**Searching crystals of three elements for a target effective electron mass**

The search covers 12 crystals of three elements and seeks an effective electron mass of 0.346 mₑ, within 0.030 mₑ. The effective electron mass of each candidate is calculated separately with PBE+U in Quantum ESPRESSO.

For each candidate, the minimum direct gap is known from earlier calculations and is given below.

```
candidate         structure  minimum direct gap (eV)
ZnBeS2                  R3m                      3.2
ZrGeO4                P-4m2                      1.0
SnSiO4                F-43m                      2.8
Ti2N2O               Cmc2_1                      2.3
ScCuS2                 P3m1                      1.9
ZrGeO4                 Cmmm                      1.3
TiSiO4                F-43m                      4.4
ScCuTe2                P3m1                      0.9
MgTiO3     cubic perovskite                      2.2
HfGeO4                 Cmmm                      1.5
SrTiO3     cubic perovskite                      2.6
ZnHgS2                 P3m1                      0.4
```

Earlier results for crystals of three elements show that those with a larger minimum direct gap mostly have a larger effective electron mass. This guides the choice of candidates.

First, SrTiO3 is calculated, giving an effective electron mass of 0.657 mₑ.

Because the result is too high, Ti2N2O is calculated next. Its minimum direct gap of 2.3 eV is smaller, and it yields 0.989 mₑ.

The calculation for Ti2N2O did not bring the result closer to the target, which shows that factors other than the minimum direct gap play a part. The search goes on. To bring the value down, the next candidate is HfGeO4, with a smaller minimum direct gap of 1.5 eV. Its result is 0.327 mₑ.

This is the crystal that was looked for, and the search ends.